Picking a crystal by minimum direct gap among crystals that contain gallium

Here's a search through 11 crystals that contain gallium for a minimum direct gap of 0.9 eV (tolerance 0.1 eV). Each minimum direct gap is a revTPSS calculation in VASP, done one candidate at a time. Structural relaxation was done separately, with PBE, before any of these values were calculated. Here are the candidates with their known mean atomic mass:

| candidate | mean atomic mass (u) |
|---|---|
| ScAlGa2N4 (Pm) | 33.4 |
| Al2GaInSe6 (Cm) | 71.2 |
| Cs3GaP2 (C2/c) | 88.4 |
| Al4GaSb5 (R3m) | 78.6 |
| Ga2In4As3P3 (Cm) | 76.4 |
| Al2GaBN4 (P3m1) | 23.8 |
| ScGa2B3N6 (P3m1) | 25.1 |
| AlGaBP3 (C222_1) | 33.4 |
| Al2Ga3InP6 (Cm) | 47.0 |
| GaAlN2 (R-3m) | 31.2 |
| Mg3Ga2N4 (C2/c) | 29.8 |

Among crystals that contain gallium, the earlier data show mean atomic mass and minimum direct gap mostly moving in opposite directions: a higher mean atomic mass usually means a smaller minimum direct gap. The choice of candidates follows that. ScAlGa2N4 comes first, at 2.5 eV. That's too high, so next is a crystal with a higher mean atomic mass: Ga2In4As3P3, at 76.4 u. It gives 0.2 eV. The value falls short, so the search moves to a lower mean atomic mass. Al2Ga3InP6, with 47.0 u, comes out at 1.6 eV. Since the result is above the target, I picked a crystal with a higher mean atomic mass, Al2GaInSe6 with 71.2 u, and got 0.9 eV. This crystal fits 0.9 eV, which means the search is over after four runs.